Question: which of 9 films that contain germanium reaches a net spin moment per atom of 0.276 μB, to within 0.020 μB? Candidates are run one after another with r2SCAN in VASP. For the structures, we relied on a prior relaxation with PBE. Earlier calculations have already provided the density of states near the Fermi level for all candidates. They are:

\begin{tabular}{lrrr}
\hline
candidate & crystal structure & film & DOS within 0.2 eV of the Fermi level (states/eV per atom) \\
\hline
Mn3Cr2Al5Ge5(100) & – & 10 Å, Cr at the surface & 0.52 \\
Na2Mn3Al5Ge5(100) & – & 10 Å, Na at the surface & 0.41 \\
MnGaGe(100) & P4/nmm & 5.9 Å & 0.42 \\
MnGe(001) & P2\_13 & 4.8 Å & 0.53 \\
MgMnGe(100) & P4/nmm & 9.7 Å & 0.44 \\
Fe2SiGe(100) & P2\_1 & 4.6 Å & 0.60 \\
FeGe(001) & P2\_13 & 9.3 Å & 0.65 \\
MoGeO4(010) & Cmmm & 10.1 Å & 0.25 \\
Mn3Al5Fe2Ge5(100) & – & 10 Å, Fe at the surface & 0.41 \\
\hline
\end{tabular}

Among films that contain germanium, a higher density of states near the Fermi level has mostly gone with a larger net spin moment per atom in earlier results, and the search uses that as a guide. A first calculation for Fe2SiGe(100) gives a net spin moment per atom of 1.140 μB. Since that is too high, we pick Na2Mn3Al5Ge5(100), whose density of states near the Fermi level is lower at 0.41 states/eV per atom. Its result is 0.558 μB. The result is above the target, so the next candidate should have a lower density of states near the Fermi level. MoGeO4(010), with 0.25 states/eV per atom, comes out at 0.275 μB. That fits, so the search stops with this crystal.